Finding the biaxial strain in the (001) plane that gives YSc4N5 (Immm) a chosen volume per atom

For YSc4N5 (Immm), we search for the biaxial strain in the (001) plane that brings the volume per atom to 11.83 Å³, allowing a deviation of 0.03 Å³. All runs use r2SCAN in VASP 6.6.1. Only the following settings are available for runs: -1.6, -0.8, 0, +0.8 and +1.6 %.

At 0 %, the starting point, the result is 12.13 Å³.

Because stretching a crystal usually gives it more volume, a result that is too high points toward -1.6 %. Running at -1.6 %, we obtain 11.84 Å³.

This result is close enough to the target of 11.83 Å³, and we stop here after two runs.